### Selecting one of the crystals of space group R-3m by its elastic constant C13

The aim is to find, among 10 crystals of space group R-3m, a crystal whose elastic constant C13 is 78.9 GPa within 4.0 GPa. Each candidate is calculated in turn with PBE in VASP.

We list the mean nearest-neighbour distance of the candidates in the table below. The values are taken from earlier calculations.

```
candidate  mean nearest-neighbour distance (Å)
Cs2IF                                    3.351
Zr2Si                                    2.629
LiSbF4                                   2.192
NbAlC2                                   2.186
Zr3PtS8                                  2.498
Hf2Si                                    2.604
HfSi5N8                                  1.852
NaBiF4                                   2.367
InAlN2                                   2.158
Ti2Si                                    2.475
```

The choice of candidates is guided by earlier results for crystals of space group R-3m. In these, the elastic constant C13 is mostly lower when the mean nearest-neighbour distance is larger.

For Ti2Si, the first candidate, the elastic constant C13 is 88.4 GPa.

The result is above the target. A larger mean nearest-neighbour distance is chosen next: Hf2Si, with 2.604 Å, which gives 92.2 GPa.

Against expectation, the result for Hf2Si is further from the target. The mean nearest-neighbour distance gives only a rough guide. Since the value is too high, Zr2Si is taken next for its larger mean nearest-neighbour distance of 2.629 Å. The result is 78.0 GPa.

This value is within the tolerance. The search ends with this crystal, after three runs.